We want a crystal with a density of 6.5 g/cm³, within 0.3 g/cm³, from a list of 9 crystals that contain hafnium. Method: PBEsol, program: Quantum ESPRESSO, one candidate per run. The candidates with their known mean atomic mass:

| candidate | mean atomic mass (u) |
|---|---|
| CsHfTlF6 (P3m1) | 69.97 |
| HfTaW2Mo2 (Imm2) | 153.17 |
| ZrHfCN (Pm) | 73.93 |
| Hf2NbN3 (I4/mmm) | 81.98 |
| HfWO4 (Pmmm) | 71.05 |
| HfNiSi2 (P4/mmm) | 73.34 |
| Hf2TiNbO8 (I-42m) | 52.15 |
| Hf5CN4 (R-3m) | 96.05 |
| HfTi2NbO8 (P422) | 41.26 |

For crystals that contain hafnium, past results show mean atomic mass and density mostly rising together: a higher mean atomic mass, a higher density. That steers the search.

1. Starting with Hf5CN4: 13.8 g/cm³.
2. Too high, so we chose HfTi2NbO8, with a lower mean atomic mass of 41.26 u. It gives 6.8 g/cm³.

That matches 6.5 g/cm³ within the tolerance, so this is our crystal.